The target is a density of 8.76 g/cm³, within 0.20 g/cm³. There are 11 crystals that contain copper to choose from. Candidates are calculated one by one, using vdW-DF-cx in SIESTA.

The table below shows the known mean atomic mass of each candidate.

```
candidate     structure  mean atomic mass (u)
CaCuSb         P6_3/mmc                 75.13
Cu2AgSb           P-6m2                 89.18
Cu2ZnSnSe4        I-42m                 78.38
Sr2ZnCu2S2O2     I4/mmm                 51.54
TaCuS2           P6_3mc                 77.15
InNiCuAg           Pmmm                 86.23
RbVCuN2           P-4m2                 45.59
NiCuSn8            C222                107.19
Al2CuS4             R3m                 35.11
LiTaCu2S4         P-42m                 55.40
Zr3HfCu2           P2/m                 96.54
```

The choice is guided by earlier results. In crystals that contain copper, the mean atomic mass and the density mostly rise together. A higher mean atomic mass points to a higher density. The first candidate is RbVCuN2. Its density comes out at 4.76 g/cm³. The result is below the target. A crystal with a higher mean atomic mass is needed. Cu2AgSb has a mean atomic mass of 89.18 u, and it gives 8.25 g/cm³. A linear estimate from the last two results gives a mean atomic mass of about 95.55 u. Zr3HfCu2 is nearest among those left. Its mean atomic mass is 96.54 u, and it gives 8.63 g/cm³. Zr3HfCu2 reaches 8.63 g/cm³, close enough to 8.76 g/cm³. It took three runs to find it.